## Tuning the density of Zr2ZnNiGe2 (Immm) by varying the biaxial strain in the (010) plane

The aim was a density of 7.497 g/cm³ for Zr2ZnNiGe2 (Immm), within 0.020 g/cm³, by varying the biaxial strain in the (010) plane. Calculations used PBE in CP2K. Only -2.4, -1.6, -0.8 and 0 % are available as settings for the runs.

We started at 0 %. This gives 7.463 g/cm³. The current result is too low. Because stretching a crystal usually lowers its density, the search moved to -1.6 %, which gave 7.612 g/cm³.

The target lies between the results at -1.6 % and 0 %. The next run is at -0.8 %, between the two. It gives 7.538 g/cm³. -0.8 % and 0 % are adjacent settings, and the target of 7.497 g/cm³ falls between their results. Neither result lies within the tolerance. The search therefore ends without a match. The nearest result is 7.463 g/cm³, from 0 %. By linear interpolation, the target would be reached near -0.36 %.